### Dependence of the band gap of HfO2 (P4_2/nmc) on biaxial strain in the (001) plane, with a search for a set value

For HfO2 (P4_2/nmc), the biaxial strain in the (001) plane is sought at which the band gap comes to 4.58 eV, with a tolerance of 0.01 eV. Each run uses PBE as implemented in Elk 10.4.9. Structural relaxation preceded the calculations and was carried out with PBEsol. The available runs are restricted to the settings -3, -2, -1 and 0 %.

A first calculation at 0 % gives 4.68 eV. Because the initial run was made at the extreme setting and its value was too high, the search could continue in one direction only. At −1 % the value is 4.65 eV.

From the last two runs, a linear estimate puts the target at approximately −3.3 %. The next run is therefore at −3 %, the nearest setting available, and gives 4.58 eV. This lies within the tolerance, and the search is complete after three runs.